The aim is to find the biaxial strain in the (0001) plane at which MgZnSeS (P3m1) has a mean nearest-neighbour distance of 2.4094 Å within 0.0010 Å, using MACE-MPA-0 calculations in MACE 0.3.16. Runs are available only at -1.2, 0, +1.2 and +2.4 %.

We begin at 0 % and obtain 2.4189 Å.

Because stretching a crystal usually moves its atoms apart, a value that is too high calls for a move toward -1.2 %. That run gives 2.4100 Å. The result matches the target of 2.4094 Å within the tolerance, so the search stops after two runs.